We look for the biaxial strain in the (0001) plane at which W2MoN3 (P3m1) has a strain normal to the plane of −1.457 %. A deviation of up to 0.200 % is accepted. The calculations use PET-MAD-S 1.6 in UPET 0.3.1. The available settings are limited to -2, -1, +1 and +2 %.

The first run is at +1 %. It gives −0.826 %.

The current value is too high. From physics, a crystal that is stretched in a plane usually gets thinner across it. The search therefore moves to +2 %. This run gives −1.507 %.

This value, −1.507 % at +2 %, lies within the tolerance. The search ends here after two runs.

By interpolation, the setting for exactly −1.457 % is about +1.93 %.